### Solution: a crystal among crystals that contain selenium with a set maximum zone-centre phonon frequency without LO shift

The task is to find, among 11 crystals that contain selenium, one whose maximum zone-centre phonon frequency without LO shift is 429 cm⁻¹ to within 7 cm⁻¹. Each candidate is calculated separately with PET-MAD-S 1.6 in UPET.

We already know the mean atomic mass of each candidate. The values are these:

```
candidate            mean atomic mass (u)
La2Se2S (P-6m2)                      93.6
PdPt2Se3 (Cmc2_1)                   122.2
ZrZnCu2Se4 (I-42m)                   74.9
Zn6TeSe3S2 (P3m1)                    68.4
Zn3TeSeS (P3m1)                      72.5
InCuSe2 (P-4m2)                      84.1
TaVSe5 (I4mm)                        89.5
Mg3Hg3Te4Se2 (P3m1)                 111.9
MgBeSe2 (R-3m)                       47.8
Zn2BeSeS2 (P3m1)                     47.1
Pd2Te2SeS (Pm)                       96.5
```

Among crystals that contain selenium, a higher mean atomic mass mostly goes with a lower maximum zone-centre phonon frequency without LO shift, according to earlier results. We use this to choose the next candidate.

1. The search starts with Zn2BeSeS2, which gives 604 cm⁻¹.
2. Since the value is too high, we choose InCuSe2, whose mean atomic mass is higher, at 84.1 u. Its result is 205 cm⁻¹.
3. From a straight line through the two latest results, we expect the target near a mean atomic mass of 63.3 u. The nearest remaining candidate is Zn6TeSe3S2, with 68.4 u, which gives 325 cm⁻¹.
4. The linear estimate from the last two results is a mean atomic mass of about 54.8 u. Of the crystals left, MgBeSe2, at 47.8 u, is nearest, and it gives 426 cm⁻¹.

Since this result lies within the tolerance, this crystal is the one sought.